Here the task is to pick, out of 11 films with (001) faces that contain rhodium, one whose density of states near the Fermi level is 1.123 states/eV per atom, within 0.060 states/eV per atom. Each candidate is run separately with PBE in VASP. For each candidate, the mean nearest-neighbour distance is available from earlier calculations:

```
candidate      crystal structure                     film  mean nearest-neighbour distance (Å)
Rh3SiGe2(001)                  –  10 Å, Si at the surface                                 2.41
Rh(001)                      fcc                    7.7 Å                                 2.66
RhRuO4(001)               P2_1/c                    7.7 Å                                 1.92
Fe2CoRh(001)                Cmcm                    4.1 Å                                 2.41
RhO2(001)                 rutile                    4.7 Å                                 1.90
RhGe(001)                      –  10 Å, Ge at the surface                                 2.47
Pt3Rh2(001)                    –  10 Å, Rh at the surface                                 2.71
Rh3Ge2Sb(001)                  –  10 Å, Sb at the surface                                 2.50
Pd5Rh2(001)                    –  14 Å, Rh at the surface                                 2.73
Cu2Rh(001)                I4/mmm                   10.9 Å                                 2.58
Rh3Ge2As(001)                  –  10 Å, As at the surface                                 2.48
```

The choice is guided by a trend seen in earlier results for films with (001) faces that contain rhodium: a larger mean nearest-neighbour distance mostly goes with a higher density of states near the Fermi level. The first candidate is Rh3Ge2Sb(001), and its density of states near the Fermi level comes out as 0.508 states/eV per atom. Since the result is below the target, I picked Pd5Rh2(001), with a larger mean nearest-neighbour distance of 2.73 Å, and got 2.205 states/eV per atom. A straight line through the last two results puts the target at a mean nearest-neighbour distance of about 2.58 Å. Of those left, Cu2Rh(001) comes nearest (2.58 Å), and it gives 1.149 states/eV per atom. Close enough: this is the crystal that was wanted.